Aim: find the biaxial strain in the (001) plane at which Mo2SiGe3 (Pm) has a volume per atom of 15.78 Å³, within 0.04 Å³. Calculations with r2SCAN in VASP. Only the following settings are open for runs: 0, +1, +2 and +3 %.

The first calculation, at 0 %, yields 15.31 Å³. So far the value is too low. The next run uses +2 %, chosen because stretching a crystal usually gives it more volume. It gives 15.78 Å³. The target was 15.78 Å³, and this result is within tolerance. Done.